This report tracks a search: we vary the share of Si replaced by Ge for Si5SnC6 (Cm) until its lattice parameter c reaches 5.54 Å within 0.01 Å, calculating with PBEsol in GPAW 26.7.0. At present the workflow accepts just the settings 0, 20, 60, 80 and 100 %.

We begin with a run at 0 %, which gives 5.49 Å. At the outermost setting the first run gives a value that is too low. The remaining candidates all lie on one side, and the next run, with 60 %, gives 5.62 Å. Drawing a straight line through the last two results, we expect the target at about 23 %. The closest setting we can use is 20 %, which gives 5.54 Å. The value is close enough to 5.54 Å, so no further runs follow.